Adjusting the pressure to set the lattice parameter a of InBi3S6 (R3m)

For InBi3S6 (R3m), the question is which pressure brings the lattice parameter a to 3.9576 Å, within 0.0010 Å. Runs with r2SCAN+D3(BJ) in VASP 6.6.1 settle it. Calculations are available only at the following settings: 0, 0.5, 1 and 1.5 GPa.

A first calculation at 1.5 GPa yields 3.9331 Å.

The value so far is too low. Since pressure usually shortens the lattice parameters, the next setting lies on the side that corrects this, and it is 1 GPa. It gives 3.9405 Å.

A straight line through the last two points meets the target at about −0.16 GPa. The nearest available setting, 0 GPa, yields 3.9571 Å.

This is close enough to the target, and no further run is needed.